### Finding the biaxial strain in the (110) plane at which EuPd2Ge2 (P4/nmm) reaches the wanted strain normal to the plane

Using PET-OMat-S in UPET 0.3.1, I looked for the biaxial strain in the (110) plane that brings the strain normal to the plane of EuPd2Ge2 (P4/nmm) to -1.614 %, to within 0.200 %. Keep in mind that we can run it at -1.5, -0.75, +0.75 and +1.5 %, and at no other setting.

Starting at +0.75 %, the result was -1.073 %. Up to now the value is too high. It is known that a crystal that is stretched in a plane usually gets thinner across it. Following that, the search moves on to +1.5 %, where the result is -2.049 %. The search ends without a setting that meets the tolerance. The target of -1.614 % falls between the results for +0.75 % and +1.5 %, which are neighbours among the available settings, yet neither is close enough. The nearer one is +1.5 %, with -2.049 %, and a straight line between the two results reaches the target at about +1.17 %.